r2SCAN calculations with the unnamed plane-wave code locate the biaxial strain in the (11-20) plane giving Sr6Li2SbAsO12 (R-3) a volume per atom of 13.42 Å³ (tolerance 0.03 Å³). The accessible settings are restricted to -1.6, -0.8, 0, +0.8 and +1.6 %.

At 0 %, the result is 13.55 Å³.

Because stretching a crystal usually gives it more volume, a value that is too high points to −0.8 %. It gives 13.41 Å³. With this result within tolerance, the search for 13.42 Å³ ends.